### Selection of crystals of space group P3m1 by net spin moment per atom

Among 11 crystals of space group P3m1, one with a net spin moment per atom of 0.074 μB, within 0.007 μB, was sought. Candidates were calculated one after another with LDA (VWN), using FLEUR. The geometries used here came from an earlier relaxation with PBE+D3(BJ). The following table lists the density of states near the Fermi level of every candidate, as obtained in earlier calculations.

```
candidate  DOS within 0.2 eV of the Fermi level (states/eV per atom)
V2Se3S                                                          0.79
VWSe3S                                                          0.41
TiVSeS3                                                         0.60
NbVTeS3                                                         0.73
VSnSe2S2                                                        0.39
VAsBr                                                           1.06
TaReSe2S2                                                       0.73
VMoTe3S                                                         0.58
Re2TeS3                                                         0.80
Re2TeSe3                                                        0.85
NbReSe3S                                                        0.73
```

Earlier results for crystals of space group P3m1 showed that those with a higher density of states near the Fermi level mostly had a smaller net spin moment per atom, and this guided the choice of candidates. The calculation for TaReSe2S2, the starting candidate, gave 0.000 μB. To raise the value, VMoTe3S was calculated next, its density of states near the Fermi level being 0.58 states/eV per atom and thus lower. The result was 0.074 μB. As this crystal met the target of 0.074 μB, it was taken as the result of the search.